We look for the biaxial strain in the (001) plane at which FeS (P4/nmm) has a maximum zone-centre phonon frequency without LO shift of 425.9 cm⁻¹. A deviation of up to 0.9 cm⁻¹ is accepted. Each run is a PBE+D3(BJ) calculation with VASP. Runs can be done at -0.8, 0, +0.8 and +1.6 % and nowhere else. Any answer has to come from one of these settings.

Run 1 is at +0.8 % and gives 414.5 cm⁻¹. The result lies below the target. A second run at 0 % should show the direction. It gives 420.4 cm⁻¹. From a linear estimate, the target lies at about -0.75 %. We pick -0.8 %, the nearest available setting, and get 426.4 cm⁻¹. That is close enough to 425.9 cm⁻¹. We stop after three runs.